The aim was to find the share of Se replaced by S at which the maximum zone-centre vibration frequency of P2Se3 (C2/m) reached 354.7 cm⁻¹, within 4.0 cm⁻¹. This was answered with PBE+D3(BJ) calculations in the unnamed plane-wave code. Runs were possible only at the following settings: 0, 16.7, 66.7, 83.3 and 100 %.

The first run, at 16.7 %, gave 362.7 cm⁻¹. The result exceeded the target, but a single run gave no direction. A second run at 0 % gave 353.1 cm⁻¹. This was close enough to 354.7 cm⁻¹, and the search was closed after two runs. Interpolation between the runs put the exact value of 354.7 cm⁻¹ at about 2.8 %.